## The strain along [001] under uniaxial stress that gives NbH2 (fluorite) a chosen density

For NbH2 (fluorite), the density depends on strain along [001] under uniaxial stress. The aim is a value of 6.854 g/cm³, within 0.005 g/cm³. The calculations are done with PBEsol in SIESTA 5.4.2. The settings at which a calculation may be performed are restricted to -2.4, -1.2, 0, +1.2 and +2.4 %.

The search begins at +1.2 %. There the value is 6.802 g/cm³. So far the result was too low. It is known that stretching a crystal usually lowers its density. That pointed to 0 % as the next setting. The run gave 6.832 g/cm³. The last two runs give a straight line. That line hits the target at roughly -0.9 %. So the next run is at -1.2 %. It yields 6.856 g/cm³. This is within the tolerance. The search ends here.

All runs are collected in the table below. The order is the order of calculation.

| strain (%) | density (g/cm³) |
|---|---|
| 1.2 | 6.802 |
| 0 | 6.832 |
| -1.2 | 6.856 |